Searching over the pressure for a wanted lattice parameter a of TiOF2 (P4/mmm)

For TiOF2 (P4/mmm), we want to find the pressure at which the lattice parameter a comes to 3.8778 Å, within 0.0030 Å. We answer this with calculations using PBE in Quantum ESPRESSO. The settings available to us are limited to 0, 1.5, 3, 4.5 and 6 GPa, so the search has to stay within these values.

Our first calculation is at 4.5 GPa, and the result is 3.8928 Å. At this point the result is too high. Here a basic fact helps us: pressure usually shortens the lattice parameters. Following it, we choose 6 GPa for the next run and obtain 3.8775 Å.

We have reached 3.8778 Å within the tolerance, and the search ends here. If we want exactly 3.8778 Å, interpolating between the runs gives a setting of about 5.97 GPa.